To find which of 8 crystals of space group P4/mmm that contain fluorine has an elastic constant C33 of 45.1 GPa within 3.0 GPa, we run SevenNet-0 calculations in SevenNet, one candidate at a time. Each candidate's volume per atom has been calculated before, and the values are gathered here.

| candidate | volume per atom (Å³) |
|---|---|
| Sr2SbF | 30.04 |
| SrCaF4 | 15.40 |
| LiAgF2 | 13.74 |
| Cs2SnPbF6 | 22.86 |
| Ca2SbF | 25.48 |
| YHF2 | 20.98 |
| Pb2SbF | 28.37 |
| Tl2BrF | 31.55 |

Among crystals of space group P4/mmm that contain fluorine, earlier results indicate that the volume per atom and the elastic constant C33 tend to move in opposite directions. This is used to guide the choice. The first candidate is Sr2SbF, with an elastic constant C33 of 60.7 GPa. With the result above the target, we try Tl2BrF, whose volume per atom of 31.55 Å³ is larger. Its result is 44.3 GPa. That settles it: this is the crystal the search set out to find.